Among 12 crystals of two elements, one is sought whose minimum direct gap equals 2.64 eV within 0.20 eV. The candidates are calculated one after the other with PBEsol+D3(BJ) in GPAW. Prior to the calculations, each crystal structure had been relaxed with PBEsol.

Already known for all candidates is the mean atomic mass, listed in the table below.

```
candidate    structure  mean atomic mass (u)
SnO2                P1                  50.2
CdSe       zinc blende                  95.7
ZnTe          wurtzite                  96.5
SiO2                P1                  20.0
MgO           wurtzite                  20.2
SiO2          fluorite                  20.0
MgS          rock salt                  28.2
SiO2          P4_12_12                  20.0
CdTe       zinc blende                 120.0
CdS          NiAs type                  72.2
SiC               P3m1                  20.0
LiC               Immm                   9.5
```

Among crystals of two elements, the minimum direct gap has in earlier results mostly fallen as the mean atomic mass rises, and the search is guided accordingly.

The search begins with SiO2 (P1). Its minimum direct gap is calculated to be 5.77 eV.

The value is too high. Taking ZnTe next, whose mean atomic mass is 96.5 u and thus higher, gives 1.30 eV.

The last two results, joined by a straight line, point to a mean atomic mass of about 73.6 u. The nearest candidate left is CdS (72.2 u), which gives 0.63 eV.

The result for CdS moved away from the target, contrary to the rule of thumb. The mean atomic mass is therefore not all that determines the result. The search continues. As the value falls short of the target, the next candidate should have a lower mean atomic mass. This is MgS, at 28.2 u, which gives 3.71 eV.

A straight line through the last two results puts the target at a mean atomic mass of about 43.5 u. Of the crystals left, SnO2 comes nearest, with 50.2 u. It gives 2.50 eV.

This crystal therefore satisfies the condition, and the search ends after five runs.